We want to find the pressure at which ZrTiPb2O6 (P4/mmm) has a change in volume per atom of -5.20 %, give or take 0.30 %. To do so, we run calculations with r2SCAN in VASP 6.6.1. Only the following settings can be computed: 3, 6, 9 and 12 GPa.

At 12 GPa, the starting point, the result is -5.77 %.

The first run already used a setting at one end of the available range, and its result came out too low. That leaves only settings on one side to try, so the next run uses 6 GPa. It gives -3.11 %.

The target lies between the results at 6 GPa and 12 GPa, so the next run is at 9 GPa, between the two. It gives -4.49 %.

Two adjacent settings, 9 GPa and 12 GPa, produce results on opposite sides of -5.20 %, but both are too far from it to count. The search therefore finds no suitable setting. The closest result belongs to 12 GPa, at -5.77 %, and linear interpolation between the two puts the target near 10.7 GPa.